Calculations with WC in FLEUR are run on one candidate at a time to find which of 10 crystals of space group C2/m has a density of states near the Fermi level of 0.56 states/eV per atom, within 0.01 states/eV per atom. The geometries come from an earlier relaxation with r2SCAN and were kept as they were for the present calculations. The known mean atomic masses of the candidates are given in the table that follows.

| candidate | mean atomic mass (u) |
|---|---|
| Zr2W3Si4 | 94.0 |
| Al6CuRu2 | 47.5 |
| Ta2Nb4C3 | 85.5 |
| HfTiN2 | 63.6 |
| Al5Ni | 32.3 |
| TiAl6W | 49.2 |
| Al3Cu4 | 47.9 |
| TiTa2W2C5 | 83.8 |
| Hf4ZnPt | 162.4 |
| HfMoN2 | 75.6 |

In earlier results for crystals of space group C2/m, a higher density of states near the Fermi level mostly appears together with a higher mean atomic mass, and the search used this relation to decide which candidates to calculate. For Al5Ni, the first crystal tried, the result is 0.38 states/eV per atom. That result is too low, so the next candidate is a crystal with a higher mean atomic mass: TiTa2W2C5, whose mean atomic mass is 83.8 u. It gives 0.34 states/eV per atom. The result for TiTa2W2C5 moved away from the target, against the rule of thumb, which shows that the mean atomic mass is not all that matters. The search continues from here. Being below the target, this calls for a higher mean atomic mass. The next candidate is therefore Hf4ZnPt, whose mean atomic mass of 162.4 u leads to 0.64 states/eV per atom. The result is too high. A crystal with a lower mean atomic mass is chosen next, namely Zr2W3Si4, with 94.0 u, and the calculation gives 0.56 states/eV per atom. This crystal is therefore the one the search was looking for, found after four runs.